To find a volume per atom of 26.9 Å³ within 0.5 Å³ among 13 crystals of three elements, the candidates are calculated one by one with rVV10 in the unnamed plane-wave code.

The following table gives the known mean atomic mass of every candidate.

```
candidate	structure	mean atomic mass (u)
H6Se4C13	P-1	21
SiSCl2	C2/m	33
InBiTe3	Cm	141
TaMoTe4	P2/m	131
MoSeS	R3m	69
MnPS4	C2/m	36
W2TeSe3	Cm	122
HfIn2Se3	P2_1/m	108
GePbSe2	P2_1/m	109
Ti3SeS5	R3	43
GeSnO2	P4/nmm	56
Pd4SeS7	P3m1	61
PtMoS4	P-6m2	70
```

Among crystals of three elements, a higher mean atomic mass mostly goes with a larger volume per atom, according to earlier results. The search makes use of this. First, PtMoS4 is calculated, giving a volume per atom of 19.3 Å³. To raise the value, the next candidate is W2TeSe3, with a higher mean atomic mass of 122 u. Its result is 22.7 Å³. Because the result is too low, InBiTe3 is calculated next. Its mean atomic mass of 141 u is higher, and it yields 34.4 Å³. From a linear estimate, the target corresponds to a mean atomic mass of about 129 u. The search continues with TaMoTe4, whose mean atomic mass of 131 u is nearest, and obtains 27.5 Å³. No untried candidate has a mean atomic mass between 122 u and 131 u, which is the range that the guiding rule and the results so far indicate for the wanted crystal. The search therefore stops at this point. Its closest result was the value of 27.5 Å³ for TaMoTe4.